The question is at which biaxial strain in the (0001) plane the volume per atom of SbI3 (R-3) comes to 41.06 Å³, within 0.07 Å³. The runs use PBE+D3 in SIESTA. The choice of setting is limited to 0, +1, +2 and +3 %.

Run 1 is at 0 %. It gives 40.11 Å³.

Result so far: too low. From physics, stretching a crystal usually gives it more volume. The search therefore continues with +2 %, which gives 41.06 Å³. This is within the tolerance. The search ends.